Among 13 sheets that contain phosphorus, I wanted to find one with an ionisation energy of 5.715 eV, allowing 0.040 eV. Rather than calculating all of them, I computed the ionisation energy with rev-vdW-DF2 in VASP for one candidate after another. The table below gives the band gap for each candidate, as obtained in earlier calculations.

| candidate | form | band gap (eV) |
|---|---|---|
| MnSnP2S6 | single layer | 1.109 |
| SiP | 2 layers | 1.538 |
| MnGeP2Se6 | 2 layers | 0.549 |
| PbPTe3 | 2 layers | 0.879 |
| BP | single layer | 0.929 |
| AgBiP2Se6 | 2 layers | 1.255 |
| ZnPS3 | 2 layers | 2.033 |
| PtSnP2Se6 | single layer | 0.981 |
| AlPN2 | single layer | 1.723 |
| Ti2Tl2AsPSe10 | 2 layers | 0.812 |
| GePbPBr | 2 layers | 0.602 |
| NiPO3 | 2 layers | 0.667 |
| MgSnP2S6 | single layer | 1.925 |

For sheets that contain phosphorus, previous results indicate that the ionisation energy is mostly higher when the band gap is larger. This tells me which candidate to take next. I began with ZnPS3, for which the ionisation energy comes out as 6.205 eV. Since the value exceeds the target, the next candidate should have a smaller band gap. I chose SiP (1.538 eV) and obtained 5.697 eV. With 5.697 eV, SiP lies within the tolerance of the target, and the search ends after two runs.